### Candidates among films that contain phosphorus with a prescribed ionisation energy

We sought, among 9 films that contain phosphorus, one with an ionisation energy of 5.957 eV, within 0.040 eV. The ionisation energy was calculated for one candidate at a time, using PBE in VASP. Below, the candidates are listed together with their mean nearest-neighbour distance, taken from earlier calculations.

```
candidate         crystal structure    film  mean nearest-neighbour distance (Å)
Al3SbAsP(010)                  Imm2   8.2 Å                                2.454
Al2AsP(11-20)                   R3m  13.9 Å                                2.390
ZnP2O6(001)                    C2/c   9.5 Å                                1.577
GaInAsP(100)                 Pmn2_1   4.1 Å                                2.411
Na5SrCaP3(100)                I-4m2   9.9 Å                                2.912
Ga4SbAs2P(010)                   Cm  10.3 Å                                2.449
Ga4As3P(010)                     Cm   6.0 Å                                2.426
LiPN2(110)                    I-42d   6.4 Å                                1.689
Al4SbAs2P(11-20)               P3m1  10.2 Å                                2.448
```

The choice of the next candidate was based on earlier results for films that contain phosphorus, in which a larger mean nearest-neighbour distance mostly accompanies a lower ionisation energy. The first candidate, ZnP2O6(001), gives an ionisation energy of 7.251 eV. Being too high, the value calls for a larger mean nearest-neighbour distance. For LiPN2(110), with 1.689 Å, the result is 5.947 eV. The search among crystals stopped here, with the sought crystal identified after two runs.